## Data on crystals of space group Imm2 that contain arsenic: selection by shear modulus

A crystal with a shear modulus of 17.4 GPa, to within 0.4 GPa, is to be found among 10 crystals of space group Imm2 that contain arsenic. Each candidate is calculated in turn with SevenNet-0 in SevenNet.

For each candidate, the formation energy had already been calculated. These values are collected in the table below.

```
candidate,formation energy (eV/atom)
AlGa3InAs5,-0.347
In3AsPN,0.024
GaIn4As4P,-0.241
Al3SbAsP,-0.412
AlGa4As5,-0.381
GaIn2As2P,-0.262
Ga5Sb4As,-0.171
TaNb5As2P4,-0.832
In3SbAsP,-0.165
Ga3SbAsP,-0.276
```

In the earlier results for crystals of space group Imm2 that contain arsenic, the shear modulus was mostly lower for crystals whose formation energy is higher. This trend guided the order in which candidates were examined.

1. The calculation for the first candidate, Al3SbAsP, yields 26.8 GPa.
2. The last value lies above the target. Moving to a higher formation energy, GaIn4As4P (−0.241 eV/atom) is calculated, and 20.3 GPa is obtained.
3. A straight line through the last two results puts the target at a formation energy of about −0.165 eV/atom. Of the remaining candidates, In3SbAsP comes closest (−0.165 eV/atom), and it gives 14.8 GPa.
4. The straight line through the two latest results indicates a formation energy of about −0.201 eV/atom. Among those left, Ga5Sb4As, at −0.171 eV/atom, is nearest. It yields 17.4 GPa.

The target 17.4 GPa is thereby met, so this crystal was taken as the one looked for.